The aim is a crystal with an ionisation energy of 9.59 eV, within 0.20 eV, chosen from 13 single layers. Candidates are calculated one by one with PBE0@PBE in GPAW. The geometries used here come from an earlier relaxation with PBEsol, which is a different method. For each candidate the band gap is already available from earlier calculations. I list them here.

| candidate | band gap (eV) |
|---|---|
| Ga5In3Se8 | 3.313 |
| PbSe | 2.379 |
| Si3Ge2SnP6 | 2.986 |
| CdS | 2.327 |
| GeSb2Te4 | 1.568 |
| TaNbSe2S2I4 | 2.907 |
| AlBAs2 | 2.856 |
| NbSeSBr2 | 3.056 |
| MgCl2 | 8.245 |
| PtSnSeS3 | 2.450 |
| InCl3 | 6.186 |
| PbS | 2.734 |
| Pb2TeSe | 1.894 |

Earlier results tell me that, for single layers, the ionisation energy mostly follows the band gap. This guides which candidate I try next.

Starting with AlBAs2, I get 5.79 eV. The result is too low. The next candidate should have a larger band gap, so I take MgCl2, with 8.245 eV, and obtain 9.60 eV. The result for MgCl2 is 9.60 eV, which meets the target of 9.59 eV after two runs.